A search among films with (11-20) faces for a chosen electron affinity

My question here is which of 12 films with (11-20) faces reaches an electron affinity of 0.629 eV, with a tolerance of 0.100 eV. I answered it by calculating candidates one after another with PBE+D3 in SIESTA 5.4.2. Before these calculations, I relaxed the structures with a different method, PBEsol.

For each candidate I already have the band gap from previous calculations, which the following table lists.

| candidate | crystal structure | film | band gap (eV) |
|---|---|---|---|
| ZnGeN2(11-20) | R3m | 9.5 Å | 0.390 |
| GaIn2As3(11-20) | P3m1 | 8.4 Å | 1.113 |
| Mg5SeS4(11-20) | R3m | 8.1 Å | 3.213 |
| SrClF(11-20) | P6_3/mmc | 6.2 Å | 5.164 |
| GaIn3P4(11-20) | R3m | 10.2 Å | 1.088 |
| Ga5AsP4(11-20) | R3m | 5.8 Å | 0.348 |
| AlBN2(11-20) | R3m | 8.5 Å | 2.361 |
| AlGaO3(11-20) | R3c | 9.8 Å | 2.264 |
| GaAlAs2(11-20) | P3m1 | 10.0 Å | 1.372 |
| Hg2TeSe(11-20) | R3m | 6.7 Å | 1.139 |
| Al3AsP2(11-20) | P3m1 | 3.9 Å | 2.159 |
| LaAlO3(11-20) | R-3c | 10.7 Å | 3.745 |

Earlier results for films with (11-20) faces show that those with a larger band gap mostly have a smaller electron affinity. I use this to guide the choice of the next candidate. For GaIn3P4(11-20), the first candidate, I obtain 3.980 eV. The result is above the target. Moving to a larger band gap, I took SrClF(11-20), at 5.164 eV, which gives 0.587 eV. That matches the target of 0.629 eV, and the search among the crystals is complete.